Among 11 crystals of space group P-1, which one has a Debye temperature of 457 K (within 10 K)? We compute candidates singly with rigid-ion Morse in LAMMPS.

From earlier calculations we already know the volume per atom of every candidate. The table collects these values.

```
candidate   volume per atom (Å³)
Li4GeO4                     10.3
SiGe2SnO8                    9.7
TiSiSn2O8                   10.6
ZrSi2GeO8                    9.6
MgGe2O5                     10.5
Si2GeSnO8                    9.5
ZrTiSiSnO8                  10.8
ZrGe2SnO8                   10.1
ZnGe2O5                     10.6
Ti2GeSnO8                   10.5
BaGe2O5                     12.5
```

To choose candidates, we use a trend from earlier results: among crystals of space group P-1, a larger volume per atom mostly comes with a lower Debye temperature.

A first calculation for ZrGe2SnO8 yields 684 K. That is too high, so we take a crystal with a larger volume per atom: ZrTiSiSnO8, with 10.8 Å³. It gives 722 K. The rule of thumb fails for ZrTiSiSnO8: its result moves away from the target. The volume per atom is not all that counts, and the search continues. We need a larger volume per atom and take BaGe2O5, with 12.5 Å³. It returns 456 K. This meets the target 457 K, so this crystal is the one we look for. The search ends after three runs.